**Which of the films that contain antimony comes closest to the wanted electron affinity**

Among 13 films that contain antimony, one is sought whose electron affinity equals 4.340 eV to within 0.030 eV. Candidates are calculated one by one with PBE in GPAW 26.7.0.

Earlier calculations give the band gap for every candidate. The values are as follows.

| candidate | crystal structure | film | band gap (eV) |
|---|---|---|---|
| Al3Ga2InSb6(100) | C2 | 13.3 Å | 0.74 |
| Al4SbAs2P(11-20) | – | 8 Å, Sb at the surface | 0.97 |
| LiSbSe2(010) | Cm | 8.6 Å | 0.43 |
| GaInSb2(11-20) | P3m1 | 9.1 Å | 0.95 |
| AlGaSbP(11-20) | R3m | 8.3 Å | 1.03 |
| Al2SbAs(11-20) | R3m | 8.5 Å | 0.93 |
| In4SbAsP2(010) | Cm | 8.7 Å | 0.94 |
| In6BiSb3As2(11-20) | – | 7 Å, As at the surface | 0.37 |
| Al3Ga3Bi2SbAs3(010) | Cm | 6.4 Å | 0.18 |
| B2SbAs(11-20) | R3m | 7.2 Å | 0.44 |
| Ga2SbAs(11-20) | P3m1 | 6.3 Å | 0.54 |
| BiSb3Te4S2(010) | Cm | 8.3 Å | 1.09 |
| LiZnSb(10-10) | P6_3mc | 15.5 Å | 0.34 |

The choice is guided by earlier results for films that contain antimony. In these, a larger band gap mostly accompanies a smaller electron affinity.

For the first candidate, Al4SbAs2P(11-20), the calculated electron affinity is 4.202 eV. To raise the value, a candidate with a smaller band gap is taken: Al3Ga2InSb6(100), at 0.74 eV. The result is 3.965 eV. The rule of thumb fails for Al3Ga2InSb6(100), whose result moved away from the target. The band gap is therefore only a partial guide, and the search continues. Since the value is too low, the search moves to a smaller band gap. In6BiSb3As2(11-20), with 0.37 eV, gives 4.344 eV. This crystal is the one sought, and the search ends.